# Finding the strain along [001] under uniaxial stress that gives ZnTe (zinc blende) a target mean nearest-neighbour distance

Using RPBE in GPAW 26.7.0, we seek the strain along [001] under uniaxial stress for which the mean nearest-neighbour distance of ZnTe (zinc blende) comes to 2.7126 Å, allowing a tolerance of 0.0005 Å. Runs were possible at -1.6, -0.8, 0, +0.8 and +1.6 % and at no other settings, which limits the question to these points.

The first run, at 0 %, gives 2.7076 Å. The value so far was too low. Because stretching a crystal usually moves its atoms apart, the next run used +0.8 %, which gave 2.7101 Å.

The straight line through the two latest points crosses the target at about +1.60 %, and the nearest available setting, +1.6 %, yields 2.7128 Å. This lies within the tolerance, so the search ends here.